The task is set for LaS (rock salt). At which biaxial strain in the (001) plane does its Fermi velocity come to 6.66 ×10⁵ m/s, within 0.02 ×10⁵ m/s? Calculations with PBE in GPAW are used to answer this. The runs are limited to -1, 0, +1 and +2 %.

At 0 %, a first value of 6.80 ×10⁵ m/s is obtained. This is too high. From one run, the direction is not known. So a second run is made at +1 %. It gives 6.65 ×10⁵ m/s. The target of 6.66 ×10⁵ m/s is therefore reached within the tolerance. The search stops here.